Here is a search problem. Which of these 10 crystals of space group R-3m has a formation energy of -0.578 eV/atom to within 0.030 eV/atom? We answer it with UPET at the PET-OMAD-S level, one candidate after another. Each candidate's mean atomic mass is known in advance and listed here.

| candidate | mean atomic mass (u) |
|---|---|
| Zn7Te6Se | 93.0 |
| TiWC2 | 63.9 |
| TiTaGe2 | 93.5 |
| Mo2N | 68.6 |
| YScAl2N4 | 30.5 |
| NaPt2S3 | 84.9 |
| YScAl2As4 | 60.9 |
| YScAl2P4 | 39.0 |
| TaW2C | 140.2 |
| V3Al3N8 | 24.7 |

Among crystals of space group R-3m, a higher mean atomic mass has mostly gone with a higher formation energy in earlier results, which tells us where to look.

1. First up is TiTaGe2, with a result of -0.307 eV/atom.
2. That's above the target. Next is Mo2N, whose mean atomic mass is lower at 68.6 u, and it gives -0.473 eV/atom.
3. A linear estimate from the last two results suggests a mean atomic mass of roughly 52.8 u. We take YScAl2As4, whose mean atomic mass of 60.9 u is nearest, and get -0.813 eV/atom.
4. The last two results define a straight line that meets the target at a mean atomic mass of around 66.2 u. The nearest remaining crystal is TiWC2 (63.9 u), which gives -0.510 eV/atom.

At this point the exercise has a clear outcome. Following the rule, the wanted crystal should have a mean atomic mass from 60.9 u to 63.9 u, but no untried candidate lies in that interval. Of the crystals we did compute, TiWC2 came nearest, with -0.510 eV/atom. In all, the search took four runs.